In search of the right strain along [0001] under uniaxial stress: the density of YScAlN3 (P3m1)

The aim here is to find the strain along [0001] under uniaxial stress at which YScAlN3 (P3m1) attains a density of 4.858 g/cm³, to within 0.006 g/cm³. The answer comes from calculations with LAK, run in VASP 6.6.1. Calculations are available only at the following settings: -2, -1, 0, +1 and +2 %.

An initial run is made at 0 %, and it gives 4.827 g/cm³. It is well established that stretching a crystal usually lowers its density. As the current result was too low, the setting -2 % was the sensible next choice, and it returned 4.887 g/cm³. Drawing a straight line through the last two points places the target near -1.0 %. The run is made at -1 %, the nearest possible setting, and returns 4.858 g/cm³. With this result inside the tolerance, the search is complete after three runs.